The aim here is to find the biaxial strain in the (0001) plane at which the mean nearest-neighbour distance of ScInPN (P3m1) reaches 2.301 Å, to within 0.001 Å. This was done with calculations using PBE in CP2K 2026.2. For this part of the report, the only settings that could be modelled were 0, +0.75, +1.5 and +2.25 %.

The first run, at 0 %, gives 2.290 Å. It is known that stretching a crystal usually moves its atoms apart. As the result up to this point was too low, this pointed towards +1.5 %, which gave 2.298 Å. The last two runs, joined by a straight line, point to about +2.06 %. At +2.25 %, the closest setting to that, the value is 2.302 Å. The result is within the tolerance of the target, so the search finished after three runs.